The task is to find the strain along [001] under uniaxial stress at which the mean nearest-neighbour distance of Ga3As2P (Cm) reaches 2.4239 Å, within 0.0010 Å. We answer this with PBE calculations in VASP 6.6.1. Only the settings -2.4, -1.2, 0, +1.2 and +2.4 % can be used for runs.

At 0 %, the first calculation gives 2.4283 Å.

The current value is too high. Since stretching a crystal usually moves its atoms apart, the next setting has to lie on the side that corrects this, which is -2.4 %. It gives 2.4183 Å.

A straight line through the last two runs reaches the target at about -1.1 %. The nearest setting available is -1.2 %, which gives 2.4232 Å.

That is close enough to 2.4239 Å to fall within the tolerance, and the search stops after three runs.